The question for this entry: which of 10 point defects in crystals that contain sulfur has a defect formation energy of 1.57 eV, within 0.10 eV? We calculate the defect formation energy with PBE+D3 in CP2K 2026.2, one candidate at a time. The following table collects the maximum shift of a host atom of the candidates from earlier calculations.

| candidate | crystal structure | defect | max. shift of a host atom (Å) |
|---|---|---|---|
| Sn4Se3S5 | Pm | S vacancy (site 5 of 5), cell of 23 atoms | 0.65 |
| Cd3SeS2 | P3m1 | Cd interstitial, cell of 37 atoms | 0.17 |
| Sn2TeSeS2 | P3m1 | Te vacancy, cell of 23 atoms | 0.35 |
| Ag3SbS3 | R3c | Sb vacancy, cell of 27 atoms | 0.24 |
| Al4TeSe2S | P3m1 | S vacancy, cell of 31 atoms | 0.13 |
| La2SO2 | P-3m1 | S vacancy, cell of 29 atoms | 0.02 |
| Al4Se3S | P3m1 | Se vacancy (site 3 of 3), cell of 31 atoms | 0.24 |
| GeSeS | P3m1 | S vacancy (site 2 of 2), cell of 23 atoms | 0.29 |
| Sn2TeS3 | P3m1 | S-on-Sn antisite (next to 6 S), cell of 24 atoms | 0.36 |
| SiSnSe2S2 | Pm | S vacancy (next to 1 Si and 2 Sn), cell of 23 atoms | 0.69 |

To pick candidates we lean on earlier results for point defects in crystals that contain sulfur: those with a larger maximum shift of a host atom mostly have a lower defect formation energy.

We begin with the Cd interstitial in Cd3SeS2 and obtain 1.94 eV. Above target, so we go to the Sb vacancy in Ag3SbS3, whose maximum shift of a host atom is larger at 0.24 Å. Result: 3.03 eV. The value for the Sb vacancy in Ag3SbS3 moved the wrong way, which shows that the maximum shift of a host atom is not the whole story. We keep going. To bring the value down we choose a larger maximum shift of a host atom: the S-on-Sn antisite in Sn2TeS3 has 0.36 Å and gives 2.59 eV. A linear estimate from the last two results points to a maximum shift of a host atom of about 0.64 Å. The closest remaining candidate is the S vacancy in Sn4Se3S5, at 0.65 Å. It gives 1.52 eV. That is within the tolerance, so this is the crystal we were looking for.